Which share of Ga replaced by Al brings the bulk modulus of BeGa2O4 (P2_1/m) to 142.22 GPa, within 0.70 GPa, was established by successive MACE-MPA-0 calculations with MACE. Only the settings 25, 50, 75 and 100 % can be examined, as the runs are restricted to these values.

At 50 %, the initial run yields 146.44 GPa. The result lies above the target. To find out which way to go, a further run at 75 % was performed, which gives 152.17 GPa. From the last two runs, a linear estimate puts the target at roughly 32 %. The closest setting that can be used is 25 %, where the value is 141.96 GPa. This lies within the tolerance, and the search ended there.